## Setting the band gap of AuBr (I4_1/amd) by varying the biaxial strain in the (001) plane

The aim is the biaxial strain in the (001) plane at which AuBr (I4_1/amd) has a band gap of 1.71 eV, to within 0.01 eV. Calculations use optB88-vdW in CP2K. The available settings are -1.5, 0, +1.5 and +3 %. No other setting can be run.

The first run, at 0 %, gives 1.68 eV.

Since the result is too low and a single run says nothing about direction, +1.5 % is tried next. The result is 1.65 eV.

By a straight line through the last two runs, the target lies at about −1.5 %. Taking the nearest setting, −1.5 %, the result is 1.73 eV.

The search ends without a match. The target of 1.71 eV lies between the results for −1.5 % and 0 %, which are adjacent settings, yet both miss the tolerance. Of the two, −1.5 % comes closest with 1.73 eV. Linear interpolation puts the target near −0.9 %.